Picking from crystals of two elements a crystal with the right minimum direct gap

Among 15 crystals of two elements, the aim was to find one whose minimum direct gap is 4.9 eV, give or take 0.2 eV. Each candidate was calculated in turn with HSE06, using VASP 6.6.1. I should mention that the crystal structures were relaxed beforehand with PBEsol, not with the method used here.

The mean atomic mass of each candidate, which was already available, is shown in the table that follows.

```
candidate     structure  mean atomic mass (u)
AlN            wurtzite                 20.49
PbS           NiAs type                119.63
Si11Ge             Pmm2                 31.80
Si6Ge               R3m                 34.45
Si7Ge5             P3m1                 46.65
CuBr               Pa-3                 71.72
Ba3Ge2         P4_32_12                111.45
Ba3Pb2         P4_32_12                165.28
NaF           rock salt                 20.99
Cu2Se             Pn-3m                 68.69
CaH2               Pnma                 14.03
Rb2S       antifluorite                 67.67
ZnO           rock salt                 40.69
HfS2              Fd-3m                 80.87
MgS         zinc blende                 28.18
```

For crystals of two elements, previous results suggest that where the mean atomic mass is higher, the minimum direct gap is mostly smaller. I let that guide the search.

I started with Ba3Pb2, which came out at 0.9 eV.

The value falls short, which calls for a lower mean atomic mass. HfS2, with 80.87 u, gave 1.3 eV.

Being below the target, this pointed towards a lower mean atomic mass, so I took CaH2 next, with a mean atomic mass of 14.03 u, and got 4.9 eV.

So this is the crystal in question, and the search ended after three runs.